This section searches 16 crystals of three elements for one whose band gap is 4.05 eV, within 0.10 eV. Each candidate is calculated separately with mBJ in VASP. Structural relaxation preceded these calculations and was performed with PBE.

The table below lists each candidate together with its mean atomic mass, which is already known.

| candidate | structure | mean atomic mass (u) |
|---|---|---|
| SnC2O6 | C222 | 26.53 |
| Sr2In2O5 | Ima2 | 53.88 |
| In2SbAs | P-4m2 | 106.58 |
| YScN2 | P3m1 | 40.47 |
| Mg2SeS | P-4m2 | 39.91 |
| NaSbO3 | R-3 | 38.55 |
| InAgO2 | R-3m | 63.67 |
| YAl2N3 | Immm | 30.82 |
| ZrTiO4 | P4/nbm | 33.85 |
| GaInP2 | R3m | 61.62 |
| PbZrO3 | P4mm | 69.28 |
| HfSn3O8 | Pm | 55.22 |
| MgNiO2 | P3m1 | 28.75 |
| TaAlO4 | Cmmm | 45.32 |
| CsLi3S2 | P-3m1 | 36.31 |
| GaInO3 | I4/mcm | 46.51 |

In selecting candidates, use was made of the observation that crystals of three elements with a higher mean atomic mass mostly have a smaller band gap, according to earlier results. In2SbAs is calculated first and gives 0.00 eV. This result is too low, so a crystal with a lower mean atomic mass is taken next: TaAlO4, with 45.32 u. It gives 3.23 eV. A straight line through the last two results puts the target at a mean atomic mass of about 29.77 u. Of the remaining candidates, MgNiO2 comes nearest, with 28.75 u, and gives 4.05 eV. Its value lies within the tolerance, and it is thus the crystal sought.